# On the strain along [010] under uniaxial stress required for a chosen mean nearest-neighbour distance in Sc2GeTe3Se (Imm2)

This study identifies, by calculation, the strain along [010] under uniaxial stress required for the mean nearest-neighbour distance of Sc2GeTe3Se (Imm2) to equal 2.794 Å within 0.001 Å. All runs use r2SCAN as implemented in VASP. The settings considered here are limited to -1.6, 0, +0.8 and +1.6 %.

At 0 %, the first run returns 2.801 Å. The value so far is above the target. To establish the direction of change, a second run is made at -1.6 %, returning 2.815 Å.

A straight line through the last two runs reaches the target at approximately +0.80 %. The nearest available setting, +0.8 %, gives 2.794 Å. The target is reproduced within the tolerance, and the search terminates at this point.